Which share of In replaced by Ga gives InSb (zinc blende) a volume per atom of 34.94 Å³, within 0.30 Å³, is the question here, and calculations with MACE-MPA-0+D3(BJ) in MACE settle it. Only the settings 0, 25, 50, 75 and 100 % enter the calculations, so the answer must come from among them.

The first run, at 75 %, gives 30.20 Å³.

The value lies below the target. One run alone does not reveal the direction, so we try 25 % next and obtain 33.14 Å³.

The direction is right, but the step falls short. At 0 %, further along, we obtain 34.75 Å³.

This is within the tolerance of the target value, so the search ends.

The next table sets out each of these runs in the order in which they were performed.

```json
[
  {"share replaced (%)": 75, "volume per atom (Å³)": 30.20},
  {"share replaced (%)": 25, "volume per atom (Å³)": 33.14},
  {"share replaced (%)": 0, "volume per atom (Å³)": 34.75}
]
```